**AlB2SbP2 (P3m1): shear modulus against share of P replaced by As**

For AlB2SbP2 (P3m1), the shear modulus should be 76.1 GPa, within 0.4 GPa. Which share of P replaced by As gives this? r2SCAN calculations in the unnamed plane-wave code are used to find out. The choice of setting is limited to 0, 25, 50, 75 and 100 %.

Start at 25 %. The result is 78.9 GPa.
This is above the target. With only one run, the direction is unclear. So we also run at 50 %. The result is 76.0 GPa.
The value lies within the tolerance, so we stop.